Which of 9 films with (110) faces has an electron affinity of 4.416 eV, within 0.100 eV? The electron affinity is calculated for one candidate at a time with rSCAN in GPAW 26.7.0. Structures were relaxed beforehand with PBEsol. Below is the band gap for every candidate. These values were calculated earlier.

```
candidate	crystal structure	film	band gap (eV)
LiCl(110)	rock salt	12.6 Å	5.82
GaCuSe2(110)	I-42d	4.0 Å	2.11
LiH(110)	rock salt	12.6 Å	3.41
GaP(110)	zinc blende	5.8 Å	0.61
AlP(110)	zinc blende	7.7 Å	1.72
Ge(110)	Ia-3	4.9 Å, H-capped	1.69
ZnSnAs2(110)	I-42d	8.3 Å	0.64
GeS2(110)	I-42d	9.8 Å	2.26
CdTe(110)	zinc blende	11.4 Å	1.72
```

Earlier data on films with (110) faces link the band gap to the electron affinity. A larger band gap there mostly means a smaller electron affinity. This directs the search.

Starting with GaCuSe2(110) gives 3.684 eV. The result is below the target. The next candidate should have a smaller band gap. Ge(110), at 1.69 eV, gives 3.371 eV. The result for Ge(110) moved away from the target, against the rule of thumb. The band gap is not all that counts. Since the result is too low, the next candidate has a smaller band gap. It is GaP(110), whose band gap is 0.61 eV. The calculation gives 5.092 eV. The last two points, joined by a straight line, reach the target near a band gap of 1.03 eV. ZnSnAs2(110) is the nearest candidate left (0.64 eV). It gives 4.505 eV. The crystal meets the target. No further candidates are needed.